### Target density among crystals of space group P6_3/mmc

Target: density of 8.039 g/cm³ (tolerance 0.300 g/cm³). Candidates: 12 crystals of space group P6_3/mmc. Method: PBE, GPAW, one candidate per run.

Each candidate is listed with its known mean atomic mass.

| candidate | mean atomic mass (u) |
|---|---|
| InNi2 | 77.40 |
| Au2B3 | 85.27 |
| LiH | 3.97 |
| LiAuSn | 107.54 |
| BaTiS3 | 56.28 |
| Ti2AlC | 33.68 |
| Ru2B3 | 46.91 |
| Ni | 58.69 |
| CdCu2 | 79.83 |
| In2Bi | 146.21 |
| NiAs | 66.81 |
| Rh3Mo | 101.17 |

Among crystals of space group P6_3/mmc, a higher mean atomic mass has mostly gone with a higher density in earlier results, and the search uses this. For Rh3Mo, the first candidate, the calculation gives 11.707 g/cm³. Since the value is above the target, Ni is chosen for its lower mean atomic mass (58.69 u). Result: 8.925 g/cm³. Fitting a straight line to the last two points gives a mean atomic mass of about 45.16 u. Ru2B3, at 46.91 u, is the nearest match left. It yields 8.245 g/cm³. The result matches 8.039 g/cm³, so this crystal is the one sought. The search ends after three runs.